The aim here is to identify, among 12 crystals that contain bismuth, a crystal whose bulk modulus equals 95.0 GPa within 3.0 GPa. Candidates are calculated one after another with PET-OMAD-S in UPET 0.3.1. Earlier calculations provide the mean nearest-neighbour distance for every candidate, as given in the following table.

| candidate | structure | mean nearest-neighbour distance (Å) |
|---|---|---|
| LaY3Pt4Bi4 | Cm | 2.859 |
| K3Bi | P6_3/mmc | 3.566 |
| LiPd2Bi | Heusler | 2.793 |
| Ag3Bi | Cu3Au type | 3.026 |
| Ge2SnPbBi4Te10 | P1 | 2.951 |
| NiBiSe | P2_13 | 2.508 |
| NaBiSe2 | R-3m | 2.958 |
| Ca2Bi | I4/mmm | 3.232 |
| In5Bi2AsP2 | Cm | 2.633 |
| Y4Pd4SiBi | P4/m | 2.794 |
| Al2Ga5Bi3As4 | R3m | 2.528 |
| BaLiBi | P6_3/mmc | 3.131 |

Among crystals that contain bismuth, a larger mean nearest-neighbour distance has in earlier results mostly gone together with a lower bulk modulus. The search draws on this tendency.

In5Bi2AsP2 is calculated first and gives 46.8 GPa. Since the value falls short of the target, the next candidate should have a smaller mean nearest-neighbour distance. The choice falls on NiBiSe (2.508 Å), which gives 94.6 GPa. This crystal is therefore the one sought, and the search ends.